For TeSeO6 (R-3), a band gap of 1.13 eV is targeted, with a tolerance of 0.01 eV. The strain along [0001] under uniaxial stress is varied, and each setting is calculated with PBEsol in the unnamed plane-wave code. Only the settings -1.2, 0, +1.2 and +2.4 % are accessible in the calculations.

A first calculation is made at 0 %. It yields 1.06 eV.
The value falls short of the target. A second setting, +1.2 %, is tried to see how the result responds. It gives 0.98 eV.
A linear estimate puts the target at roughly -1.0 %. The nearest setting, -1.2 %, gives 1.13 eV.
The target was 1.13 eV, and this result lies within the tolerance. The search therefore ends.